### Finding the share of Be replaced by Ga at which TiBe (CsCl type) reaches a target lattice parameter c

The goal is a lattice parameter c of 5.4134 Å for TiBe (CsCl type), within 0.0200 Å, by adjusting the share of Be replaced by Ga. The runs below were done with PBEsol in GPAW 26.7.0. The set of settings is fixed at 0, 33.3, 66.7 and 100 %, and runs outside that set are not possible.

Starting at 33.3 %, the calculation gives 5.1925 Å.

Too low so far. To see which way the value moves, a second run at 0 % is needed, and it gives 5.0369 Å.

A linear estimate based on the last two runs suggests 81 %. The closest setting is 66.7 %, and the calculation there gives 5.3238 Å.

Fitting a straight line to the last two runs gives roughly 88 %. Taking the nearest available setting, 100 %, the result is 5.4231 Å.

That is within tolerance of the target, so the search stops here.